# Finding the pressure that gives K4PbO4 (P-1) the wanted mean nearest-neighbour distance

The task is to find out at which pressure the mean nearest-neighbour distance of K4PbO4 (P-1) equals 2.327 Å, within 0.001 Å, using calculations with PBEsol in Quantum ESPRESSO 7.5. Only the settings 0, 0.5, 1 and 1.5 GPa can be used for the runs, so we have to pick from this list.

The first run, at 0 GPa, gives 2.334 Å. The value so far is too high. Since pressure usually brings the atoms closer together, the next run uses 1 GPa, and it gives 2.318 Å. With a straight line through the two latest results, we expect the target near 0.44 GPa. The nearest setting we have is 0.5 GPa, and there we get 2.327 Å. Good, that lies within the tolerance of the target value. The search ends here.